The biaxial strain in the plane normal to [001] is varied until the pressure of HfSi2 (Cmcm), calculated with PBEsol in the unnamed code, lies within 1 GPa of 3 GPa. Calculations are available only at -4.98, -4.33, -3.92, -3.18, -1.39 and +4.68 %.

Starting at -3.92 %, the value is 7 GPa. The value so far is too high. Since stretching a crystal lowers the pressure in it, the next setting is -3.18 %, which gives 6 GPa. By a straight line through the last two points the target lies at about -0.96 %. The run at -1.39 %, nearest to it, gives 2 GPa. That lies close enough to the target of 3 GPa, and the search stops here.